# BN (P6_3/mmc): adjusting biaxial strain in the (0001) plane to reach a prescribed density

Calculations with LDA, performed in GPAW, are used to determine the biaxial strain in the (0001) plane at which the density of BN (P6_3/mmc) equals 2.480 g/cm³ to within 0.010 g/cm³. Calculations are available only at the following settings: -4.5, -3, -1.5 and 0 %.

At 0 %, the initial calculation yields 2.398 g/cm³. The result up to this point is too low. Given that stretching a crystal usually lowers its density, the setting -3 % is examined next. It gives 2.560 g/cm³. According to a linear estimate based on the last two runs, the target should be met at about -1.5 %. At -1.5 %, the nearest setting that can be used, the result is 2.476 g/cm³. The target of 2.480 g/cm³ is thereby met within the tolerance, and the search stops here.